The question here is at which pressure the lattice parameter c of HfSn3O8 (P-42m) reaches 5.2619 Å, within 0.0050 Å. We answer it with calculations using PET-OMAD-S in UPET 0.3.1. Keep in mind that runs exist for 0, 2, 4 and 6 GPa only.

Starting at 0 GPa, we obtain 5.3319 Å.

At this point the result is too high. It is known that pressure usually shortens the lattice parameters. The search therefore continues with 4 GPa, and the value becomes 5.2648 Å. This meets the target within the tolerance. In total the search took two runs.